Which of 10 crystals that contain nitrogen has a band gap of 2.583 eV, within 0.060 eV? Candidates are calculated one at a time with G0W0@PBE in VASP 6.6.1. Structure relaxation had been done separately with PBE. The mean atomic mass of each candidate is already known and is listed below.

```
candidate  structure  mean atomic mass (u)
InBN2          P-4m2                    38
YScIn2N4        Pmm2                    52
AlIn2BN4        P3m1                    40
Li6Br3N        Fm-3m                    30
ScAl2InN4       P3m1                    34
Ga2PN          P-4m2                    46
AlGa2N3        P-3m1                    35
Al3InN4         P3m1                    31
NbNO          I4_1md                    41
ScAlGaN3        P3m1                    31
```

We rely on a trend found in earlier results for crystals that contain nitrogen. A higher mean atomic mass there mostly comes with a smaller band gap. This trend informs which candidate to try.

Candidate 1 is AlIn2BN4. Its band gap is 1.234 eV. The result is below the target. A lower mean atomic mass is chosen next: Li6Br3N, with 30 u, which gives 3.612 eV. A linear estimate from the last two results places the target near a mean atomic mass of 34 u. The closest remaining candidate is ScAl2InN4, at 34 u, which gives 2.624 eV. The crystal therefore meets the target. No further candidates were examined.